## Pressure needed for a target lattice parameter b of BaCa2Ti3O9 (Cmmm)

Task: set the pressure so that the lattice parameter b of BaCa2Ti3O9 (Cmmm) is 16.37 Å, within 0.01 Å. Method: r2SCAN. Program: VASP. The choice of setting is limited to 0, 1.5, 3, 4.5 and 6 GPa.

Start at 0 GPa. The run gives 16.54 Å. The value so far is too high. Since pressure usually shortens the lattice parameters, the next setting is 3 GPa. It gives 16.45 Å. A linear estimate from the last two runs gives about 5.7 GPa. The run is made at 6 GPa, the nearest setting. Result: 16.37 Å. The result is close enough to the target. No further run is needed.